To find the biaxial strain in the (0001) plane that brings the static permittivity of AlInS3 (R3c) to 19.5 (within 0.1), I ran a series of PBEsol calculations with VASP 6.6.1. The settings available are -1, 0, +1 and +2 %. No other values can be run.

At 0 % the result is 18.1.

Too low, but a single run doesn't show the trend. A second run at −1 % gives 17.6.

The linear estimate through the last two runs is about +2.8 %. Running the nearest setting, +2 %, gives 19.5.

The result is within the tolerance around the target, which ends the search after three runs.